Finding the share of In replaced by Al that gives InSe (R3m) a chosen maximum gap near the Fermi level

For InSe (R3m), the aim is a maximum gap near the Fermi level of 1.18 eV, within 0.02 eV. The share of In replaced by Al is varied, and each setting is calculated with r2SCAN+D3(BJ) in the unnamed plane-wave code. No settings other than 0, 7.14, 12.5 and 25 % can be run.

Starting at 0 %, the calculation returns 0.83 eV. The first run used an extreme setting, and its value was too low. Only settings on one side therefore remain. The next run uses 12.5 %. It gives 0.99 eV. Fitting a straight line through the last two runs suggests about 27.3 %. At 25 %, the nearest available setting, the value is 1.18 eV. This result is within the tolerance. No further run is needed.